### Locating a wanted Fermi velocity among crystals of space group Cmmm that contain molybdenum

Among 8 crystals of space group Cmmm that contain molybdenum, one with a Fermi velocity of 7.065 ×10⁵ m/s within 0.200 ×10⁵ m/s is the goal. We compute the Fermi velocity candidate by candidate with AM05 in VASP 6.6.1. Earlier calculations supply the volume per atom for all candidates, and the table below lists them.

```
candidate,volume per atom (Å³)
TaCo2Mo,12.99
TiCo2Mo,12.44
NbMo3,15.75
AlCo2Mo,12.09
NbCo2Mo,12.93
TiMo3,15.31
Co2WMo,12.54
TaMo3,15.78
```

The choice follows a trend from earlier results for crystals of space group Cmmm that contain molybdenum: those with a larger volume per atom mostly have a higher Fermi velocity. We begin with TaCo2Mo and obtain 3.943 ×10⁵ m/s. That is too low, so the next candidate has a larger volume per atom: TaMo3, at 15.78 Å³. It gives 7.166 ×10⁵ m/s. This meets the target of 7.065 ×10⁵ m/s, so this crystal is the one sought.